Adjusting the strain along [001] under uniaxial stress to obtain a target transverse strain for Nb2CN (Pmmn)

We searched for the strain along [001] under uniaxial stress that brought the transverse strain of Nb2CN (Pmmn) to 0.265 %, within 0.060 %, using PET-OMat-S calculations performed with UPET. The grid of settings comprised -2, -1, +1 and +2 % only.

The initial setting was +1 %, giving -0.307 %. The run so far had given a value that was too low. The next setting, -1 %, was taken on the side indicated because a crystal that is stretched in one direction usually shrinks across it. It yielded 0.294 %. The value was within the tolerance, and the search was complete after two runs. An interpolation of the results indicated that exactly 0.265 % would be obtained at roughly -0.90 %.